# Finding the biaxial strain in its plane at which ZrTiPtS6 (single layer) reaches a target minimum direct gap

We want a minimum direct gap of 2.09 eV for ZrTiPtS6 (single layer), within 0.01 eV. The setting to change is the biaxial strain in its plane. All runs are HSE06 calculations in Quantum ESPRESSO 7.5. Before these calculations, all structures had been relaxed with r2SCAN. Only a fixed set of settings can be used. These are 0, +0.75, +1.5 and +3 %.

At 0 %, the first run gives 2.02 eV. The first setting lies at the end of the range. Its value is too low. So the search continues on the one side that is left, with +1.5 %. This gives 2.08 eV. The result at +1.5 %, 2.08 eV, lies within the tolerance. We stop after two runs.